For a set of 11 crystals of four elements, a candidate with a minimum direct gap of 5.0 eV, within 0.1 eV, was sought. The calculations were performed with GPAW and HSE06@PBE, one candidate at a time. All calculations were performed on geometries previously relaxed with PBE.

For each candidate, the mean atomic mass is already known and is given in the table below.

| candidate | structure | mean atomic mass (u) |
|---|---|---|
| BaPbSeS | R3m | 114 |
| MgCd7Te5Se3 | Cm | 105 |
| Al2GaInP4 | P-4m2 | 45 |
| LiAlW2O8 | P2 | 44 |
| Cs4TaBiF12 | P-3m1 | 64 |
| Al3Ga2As2P3 | Imm2 | 46 |
| K2Si2Pb2O7 | P-3 | 51 |
| Ba2TaBiS6 | R-3 | 86 |
| RbAgGeF6 | P3m1 | 42 |
| MgTaNbO6 | P4_2nm | 44 |
| Sr3ZrSn2O9 | Cmmm | 49 |

Among crystals of four elements, a higher mean atomic mass has been found in earlier results to go mostly with a smaller minimum direct gap, and the selection was guided accordingly.

For BaPbSeS, the first candidate, the minimum direct gap was calculated as 2.3 eV. The value being below the target, the next candidate was Cs4TaBiF12, which has a lower mean atomic mass (64 u). It gave 4.7 eV. A straight line through the last two results put the target at a mean atomic mass of about 58 u. Of the candidates left, K2Si2Pb2O7 came nearest, at 51 u, and gave 4.4 eV. Contrary to expectation, the value obtained for K2Si2Pb2O7 lies further from the target, showing that the mean atomic mass alone does not govern the outcome. The search was continued. As the value was too low, RbAgGeF6 was taken next because of its lower mean atomic mass of 42 u. A value of 5.1 eV was obtained. This crystal matches the target of 5.0 eV within the tolerance and was accordingly taken as the result of the search.